### Identifying a crystal with a specified surface energy among films that contain iridium

Among 14 films that contain iridium, one with a surface energy of 1.3 J/m² within 0.1 J/m² is sought. Each candidate is calculated separately using PET-MAD-S 1.6 in UPET 0.3.1.

The table below lists the mean nearest-neighbour distance of each candidate, taken from earlier calculations.

| candidate | crystal structure | film | mean nearest-neighbour distance (Å) |
|---|---|---|---|
| Ir3Mo(111) | Cu3Au type | 8.9 Å | 2.60 |
| Al2RhIr(110) | P4/mmm | 6.3 Å | 2.55 |
| IrRu(11-20) | R-3m | 8.1 Å | 2.57 |
| LaIrSi3(100) | I4mm | 8.6 Å | 2.52 |
| IrSi(001) | P2_13 | 4.7 Å | 2.41 |
| VIr3(111) | Cu3Au type | 11.0 Å | 2.60 |
| IrW(100) | Pmma | 8.9 Å | 2.65 |
| CoIrSiGe(001) | P2_1 | 9.6 Å | 2.30 |
| PdIrSi2(100) | Pmn2_1 | 7.0 Å | 2.34 |
| IrMoO5(010) | Amm2 | 9.9 Å | 1.86 |
| HfIr3(111) | Cu3Au type | 4.5 Å | 2.67 |
| PtIrSi2(100) | Pmn2_1 | 3.5 Å | 2.36 |
| IrWO4(010) | Cmmm | 10.1 Å | 1.95 |
| PtIr3(0001) | P6_3/mmc | 4.5 Å | 2.64 |

For films that contain iridium, earlier results indicate that the surface energy is mostly higher when the mean nearest-neighbour distance is larger. This rule guided the next choice.

For the first candidate, IrSi(001), the result is 1.5 J/m².

The result is too high, so a crystal with a smaller mean nearest-neighbour distance is chosen next: PtIrSi2(100), with 2.36 Å. It gives 1.5 J/m².

The value is above the target, and CoIrSiGe(001), with a smaller mean nearest-neighbour distance of 2.30 Å, is tried next. It gives 1.4 J/m².

With this result the search is complete: this crystal is the one required.